At which biaxial strain in the (0001) plane does Cd2SeS (R-3m) have a volume per atom of 22.67 Å³, within 0.04 Å³? Calculations with PET-OMat-S in UPET provide the answer. The calculations can only be run at the following settings: -1.6, -0.8, 0, +0.8 and +1.6 %.

The search begins at -0.8 %, where the value is 22.06 Å³. Our current result is too low. We know from physics that stretching a crystal usually gives it more volume. This points to +0.8 % as the next setting, and the calculation gives 22.48 Å³. A linear estimate based on the last two runs places the target at roughly +1.52 %. At +1.6 %, the closest setting we can use, the result is 22.69 Å³. This agrees with the target within the tolerance, which concludes the search.

For reference, the runs described in this section are gathered below, listed in the order in which they were performed.

| strain (%) | volume per atom (Å³) |
|---|---|
| -0.8 | 22.06 |
| 0.8 | 22.48 |
| 1.6 | 22.69 |